At which biaxial strain in the (010) plane does the maximum atomic spin moment of Co3Si2Ge (Cmmm) come to 0.54 μB, to within 0.01 μB? We answer this question with PBEsol calculations in VASP. The admissible settings for a run are -2, -1, 0, +1 and +2 %. No other values can be treated.

We begin at +2 %, which yields 0.57 μB.

The first run was made at the extreme setting, and the value obtained is too high. Only settings on one side remain, so +1 % is taken next. It gives 0.54 μB.

The result therefore meets the target within the tolerance. In total, two runs were needed.